### Surface energy across films with (10-10) faces: progress toward a match

We set out to find which of 10 films with (10-10) faces has a surface energy of 1.976 J/m², within 0.100 J/m², calculating the surface energy with r2SCAN in VASP for one candidate at a time. Previous calculations provide the mean nearest-neighbour distance for all candidates, which are summarised in the table that follows.

| candidate | crystal structure | film | mean nearest-neighbour distance (Å) |
|---|---|---|---|
| TaW6(10-10) | R-3 | 3.4 Å | 2.529 |
| PtSn(10-10) | NiAs type | 14.3 Å | 2.714 |
| Al5Mo(10-10) | P6_322 | 4.2 Å | 2.623 |
| AlP(10-10) | wurtzite | 10.0 Å | 2.315 |
| ScAgGe(10-10) | P-62m | 7.9 Å | 2.680 |
| PdTe(10-10) | NiAs type | 7.2 Å | 2.734 |
| PdIr5(10-10) | P-3m1 | 7.0 Å | 2.631 |
| BaMg2(10-10) | P6_3/mmc | 5.7 Å | 3.277 |
| NbW2(10-10) | CdI2 type | 15.6 Å | 2.683 |
| KSnAs(10-10) | P6_3mc | 10.7 Å | 2.884 |

Earlier results for films with (10-10) faces show that those with a larger mean nearest-neighbour distance mostly have a lower surface energy, and this was used to guide the choice of candidates. A first calculation, for PtSn(10-10), yielded a surface energy of 1.023 J/m². With the value below the target, we moved to Al5Mo(10-10), whose mean nearest-neighbour distance of 2.623 Å is smaller, and found 2.000 J/m². With this result the sought crystal had been found, and no further candidates were examined.